**Search over strain along [0001] under uniaxial stress for the minimum direct gap of CaH12Br2O6 (P321)**

The strain along [0001] under uniaxial stress at which CaH12Br2O6 (P321) has a minimum direct gap of 5.512 eV (tolerance 0.004 eV) is determined from a series of HSE06@PBE calculations with GPAW 26.7.0. The crystal structures were relaxed beforehand with PBEsol. Calculations are available only at -1, -0.5, 0, +0.5 and +1 %.

An initial calculation at 0 % gives 5.479 eV. Too low, and with a single point the direction is undetermined. A second run at -1 % yields 5.431 eV.

By a linear estimate from the two latest runs, the target lies at about +0.69 %. The run is made at +0.5 %, the nearest possible setting, and gives 5.499 eV. A straight line through the last two results puts the target near +0.79 %. At +1 %, the nearest setting available, the value is 5.519 eV. The target 5.512 eV lies between the results for +0.5 % and +1 %, which are adjacent settings. Neither is within the tolerance. Of the two, +1 % is closer (5.519 eV). A straight line between them gives about +0.82 % for the target.